# On the strain along [001] under uniaxial stress required for a given volume per atom in AgPtMo2 (Pmm2)

Using VASP and PBE, a series of runs was performed on AgPtMo2 (Pmm2) to locate the strain along [001] under uniaxial stress at which its volume per atom equals 15.886 Å³ within 0.020 Å³. The setting may take the values -2, -1, 0, +1 and +2 % and no others.

The first run, at -1 %, gives 15.739 Å³. So far the value is too low. It is known that stretching a crystal usually gives it more volume. The search therefore continues with +1 %, and the result is 15.895 Å³. This result is close enough to the target, within the stated tolerance, and the search ends at this point. An interpolation between the runs places the exact target of 15.886 Å³ near +0.88 %.